This section describes how I searched 8 crystals that contain boron for a mean nearest-neighbour distance of 2.0697 Å (within 0.0080 Å), computing the mean nearest-neighbour distance for each candidate in turn with SCAN in VASP.

Each candidate's mean atomic mass is known in advance, as shown in the table below.

```
candidate  structure  mean atomic mass (u)
AlBN2            R3m                 16.45
Al2BAsP2       I-4m2                 33.61
HfB2          P6/mmm                 66.70
TiB2          P6/mmm                 23.16
B5As4P           R3m                 38.47
ZrB2          P6/mmm                 37.61
LaB6           Pm-3m                 29.11
NiB             Cmcm                 34.75
```

In earlier results for crystals that contain boron, the ones whose mean atomic mass is higher mostly have a mean nearest-neighbour distance that is larger. This trend, which I apply only within crystals that contain boron, guided the choice.

For the first candidate, LaB6, the calculation gives 1.8535 Å.

To raise the result, I turned to ZrB2, which has a higher mean atomic mass of 37.61 u. Its result is 2.0653 Å.

That is within the tolerance of the target, and I stopped the search at this crystal.